Crystals that contain cadmium screened by elastic constant C11

The aim is to find, among 10 crystals that contain cadmium, one with an elastic constant C11 of 99.2 GPa, within 4.0 GPa. Candidates are calculated one after another with MACE-MPA-0 in MACE 0.3.16. For each candidate, the formation energy is already known from previous calculations. The table lists these values.

```
candidate          formation energy (eV/atom)
CdCu3SiSnO8 (R3m)                     -1.2998
Be3CdTe2S2 (R3m)                      -0.5107
Ga2CdO4 (R3m)                         -1.7218
ZnCd4O5 (I4/m)                        -1.1853
Zn5CdSe3S3 (P3m1)                     -0.7264
Zn3CdO4 (P-4m2)                       -1.4460
CaZn2Cd3O6 (P3m1)                     -1.5416
Li2CdSi2Sn (R3m)                      -0.0719
CdZnS2 (P3m1)                         -0.7009
Cd3TeSeS (P3m1)                       -0.5611
```

Previous results for crystals that contain cadmium suggest a link: a higher formation energy mostly comes with a lower elastic constant C11. The choice of candidates follows this.

The first calculation, for Ga2CdO4, gives 203.7 GPa. That is too high, so the next candidate has a higher formation energy: CdZnS2, with -0.7009 eV/atom. It gives 84.8 GPa. A straight line through the last two results puts the target at a formation energy of about -0.8245 eV/atom. Of the remaining candidates, Zn5CdSe3S3 comes nearest, with -0.7264 eV/atom, and gives 98.6 GPa. The result meets the target value 99.2 GPa. This crystal is the one sought, found after three runs.